Matching a wanted density of states near the Fermi level across crystals of space group P4/mmm that contain oxygen

Among 9 crystals of space group P4/mmm that contain oxygen, we look for one with a density of states near the Fermi level of 0.17 states/eV per atom, to within 0.01 states/eV per atom. Candidates are calculated one after another with RPBE in SIESTA. The structures used here come from an earlier relaxation with PBE. Each candidate comes with its mean atomic mass, which is already known:

| candidate | mean atomic mass (u) |
|---|---|
| La2AlFeO6 | 45.7 |
| Ba2NbBiO6 | 67.3 |
| Ba2HfNbO6 | 64.2 |
| LaYTi2O6 | 42.0 |
| BaSrTa2O6 | 68.3 |
| Ba2TiTaO6 | 59.9 |
| LaYFe2O6 | 43.5 |
| BaSrNb2O6 | 50.7 |
| NbPb2BiO6 | 81.2 |

Earlier results hold a useful trend for crystals of space group P4/mmm that contain oxygen. Their densities of states near the Fermi level mostly fall as their mean atomic masses rise, so a higher mean atomic mass points to a lower density of states near the Fermi level, and this guides the choice.

For the first candidate, Ba2TiTaO6, the result is 0.24 states/eV per atom. This is too high, so the next candidate has a higher mean atomic mass: BaSrTa2O6, at 68.3 u. It gives 0.25 states/eV per atom. The step to BaSrTa2O6 went the wrong way, contrary to the rule of thumb. The mean atomic mass is only part of the picture. Being too high, the result pointed to a higher mean atomic mass. NbPb2BiO6 (81.2 u) was calculated next and gave 0.17 states/eV per atom. The match is within the tolerance, so the search over crystals is complete.